# Finding the pressure at which SrSnO3 (cubic perovskite) reaches the wanted lattice parameter a

We look for the pressure at which SrSnO3 (cubic perovskite) has a lattice parameter a of 4.0783 Å, within 0.0060 Å. All runs use PET-OMat-S in UPET 0.3.1. Runs are possible only at 0, 4, 8 and 16 GPa.

The first run, at 0 GPa, gives 4.1123 Å. It is known that pressure usually shortens the lattice parameters. With the value too high, the next setting is 8 GPa, and it gives 4.0443 Å. A straight line through the last two results meets the target at about 4.0 GPa, so we run at the nearest available setting, 4 GPa, and get 4.0763 Å. The result meets the target of 4.0783 Å within tolerance, and the search is complete.